The question here is what biaxial strain in the (001) plane brings the strain normal to the plane of In4As3P (Pmm2) to 2.849 %, within 0.300 %. Runs with vdW-DF-cx in SIESTA 5.4.2 are used to find it. The settings covered by the runs are -2.4, -1.2, +1.2 and +2.4 %. No other settings can be checked with this data.

The first run, at -1.2 %, gives 1.361 %. At this point the value is too low. The search continues on the side given by the fact that a crystal that is stretched in a plane usually gets thinner across it, which leads to -2.4 % and a result of 2.693 %. That lies close enough to the target of 2.849 %, so no further runs are needed.